We calculate the volume per atom of 13 crystals that contain oxygen one by one with LDA+U in GPAW until one reaches 7.608 Å³ within 0.200 Å³.

The table below lists the mean atomic mass of each candidate, which is already known.

| candidate | mean atomic mass (u) |
|---|---|
| ZnO (rock salt) | 41 |
| LiVO3 (R-3) | 21 |
| NiH2O2 (P-3m1) | 19 |
| LiCoO2 (R-3m) | 24 |
| BiFeO3 (P4mm) | 63 |
| Y2VPO8 (I-4m2) | 32 |
| LiTiO2 (P4/mmm) | 22 |
| Ba2NiWO6 (Fm-3m) | 61 |
| GaInCu2O4 (P-3m1) | 47 |
| FeH2O2 (P-3m1) | 18 |
| CuScO2 (P6_3/mmc) | 35 |
| VAuO3 (R-3) | 59 |
| LiNiO2 (P4/mmm) | 24 |

The choice follows a trend from earlier results for crystals that contain oxygen: where the mean atomic mass is higher, the volume per atom is mostly larger.

For ZnO, the first candidate, we get 9.288 Å³.

We are above the target and move to a lower mean atomic mass: Y2VPO8, at 32 u, yields 12.128 Å³.

Y2VPO8 does not follow the rule of thumb: its result moves away from the target. Other factors besides mean atomic mass play a part, and we keep searching. We are above the target and move to a lower mean atomic mass: FeH2O2, at 18 u, yields 7.676 Å³.

This is the crystal in question, and the search ends after three runs.